Searching crystals that contain cadmium for a target band gap

The target is a band gap of 1.8 eV, within 0.1 eV. There are 13 crystals that contain cadmium to choose from. Candidates are calculated one by one, using PBEsol in GPAW.

Earlier calculations give the formation energy of each candidate. The table lists them.

```
candidate          formation energy (eV/atom)
Mg2Zn3CdS6 (P3m1)                     -0.9746
Zn3CdTe4 (Pm-3m)                      -0.1632
ZnCdHg2Te4 (Pmm2)                     -0.2715
ScCdSi (P-6m2)                        -0.3492
Cd4Te3S (Pmm2)                        -0.4238
ZnInCdPd (P4mm)                       -0.2369
Al11Cd (Amm2)                          0.0371
Cd2HgF6 (C2/c)                        -1.9200
Cd4SeS3 (R-3m)                        -0.5286
Mg5Cd3Te8 (P222)                      -0.6522
CdPbTe2 (Cm)                          -0.2260
AlInCdO4 (R3m)                        -1.9217
Ti2CdNiO6 (R3)                        -2.1996
```

For crystals that contain cadmium, earlier results link two properties. When the formation energy is higher, the band gap is mostly smaller. The search follows this trend.

1. The first calculation is for Mg5Cd3Te8. It gives a band gap of 1.6 eV.
2. This lies below the target. A lower formation energy should help. Cd2HgF6 is taken next, with a formation energy of -1.9200 eV/atom. The result is 2.0 eV.
3. Too high. The next candidate needs a higher formation energy. That is Mg2Zn3CdS6, at -0.9746 eV/atom. Its result is 1.7 eV.

This crystal meets the target of 1.8 eV. The search is complete.